Here is a search problem. Which of these 8 crystals of the CsCl type that contain gold has a density of states near the Fermi level of 0.43 states/eV per atom to within 0.02 states/eV per atom? We answer it with FLEUR at the WC level, one candidate after another. The atomic positions and cell shapes were taken from a relaxation with PBEsol. The table below gives the mean atomic mass of each candidate, which is known beforehand.

```
candidate  mean atomic mass (u)
YAu                         143
LiAu                        102
InAu                        156
ZnAu                        131
MgAu                        111
LuAu                        186
BeAu                        103
AuW                         190
```

Among crystals of the CsCl type that contain gold, a higher mean atomic mass has mostly gone with a higher density of states near the Fermi level in earlier results, which tells us where to look.

Starting with BeAu, we get 0.23 states/eV per atom. Being below the target, the result points to a higher mean atomic mass. For ZnAu (mean atomic mass 131 u), the calculation gave 0.23 states/eV per atom. This is too low, so a crystal with a higher mean atomic mass is chosen next: InAu, with a mean atomic mass of 156 u. It gives 0.44 states/eV per atom. The result is close enough, so the search can stop here with this crystal.